Using PBEsol in VASP 6.6.1, we searched for the biaxial strain in the (10-10) plane at which the net spin moment per atom of ScFe2 (P6_3/mmc) equalled 0.713 μB within 0.005 μB. Only -3, -2, -1 and 0 % were open to calculation, so the answer had to be chosen from among these values.

The first run, at 0 %, gave 0.805 μB. With the first run at the end of the available range and its result too high, every remaining candidate lay on one side. We took -2 % next and obtained 0.744 μB. The linear estimate from the last two runs was about -3.0 %. The closest setting available was -3 %, and it gave 0.714 μB. The result was close enough to 0.713 μB, within the tolerance, and the search stopped here.